Which of 9 films with (11-20) faces attains a surface energy of 1.0 J/m², within a tolerance of 0.1 J/m²? Candidates are calculated in turn, at the PBEsol level in the unnamed plane-wave code.

From earlier work, the mean nearest-neighbour distance is available for each of the candidates, and is collected in the following table.

```
candidate	crystal structure	film	mean nearest-neighbour distance (Å)
NaCrS2(11-20)	R-3m	5.3 Å	2.3860
Si6GeC(11-20)	R3m	3.7 Å	2.1086
V2C(11-20)	CdI2 type	4.3 Å	1.9482
Ga2In3As3P2(11-20)	R3m	4.1 Å	2.4252
TiTaC2(11-20)	R-3m	9.3 Å	2.1202
Li4InAg2Bi(11-20)	R3m	11.6 Å	2.7303
SnTeSe(11-20)	P3m1	10.3 Å	2.7415
La2O3(11-20)	P-3m1	9.8 Å	2.3207
Ti2VCN2(11-20)	P3m1	5.9 Å	1.9631
```

Among films with (11-20) faces, a larger mean nearest-neighbour distance has generally gone together with a lower surface energy in earlier results. The search makes use of this.

First in line is TiTaC2(11-20), with a calculated surface energy of 3.9 J/m².

As the result exceeds the target, the next candidate should have a larger mean nearest-neighbour distance. Li4InAg2Bi(11-20), with 2.7303 Å, yields 0.7 J/m².

The next candidate, Ga2In3As3P2(11-20), has a smaller mean nearest-neighbour distance, namely 2.4252 Å, since the last result was too low. Its value is 0.5 J/m².

Against expectation, Ga2In3As3P2(11-20) lies further from the target than before, which shows that the mean nearest-neighbour distance alone does not decide the outcome. We proceed with the search. To raise the result, a candidate with a smaller mean nearest-neighbour distance is needed, and La2O3(11-20) (2.3207 Å) is calculated next, giving 1.1 J/m².

As the value lies within the tolerance of the target, this crystal is the one sought, found after four runs.